The task is to find the biaxial strain in the (0001) plane at which Ge7Sn (R3) has a volume per atom of 23.45 Å³, to within 0.04 Å³. The calculations use PBE in CP2K 2026.2. Our choice is restricted to 0, +1.2, +2.4 and +3.6 %, because these are the only settings at which a run can be done.

The first run, at +1.2 %, gives 23.74 Å³.

The value so far is too high. Since stretching a crystal usually gives it more volume, the next run uses 0 %, which gives 23.43 Å³.

This matches the target of 23.45 Å³ within the tolerance, so the search stops after two runs.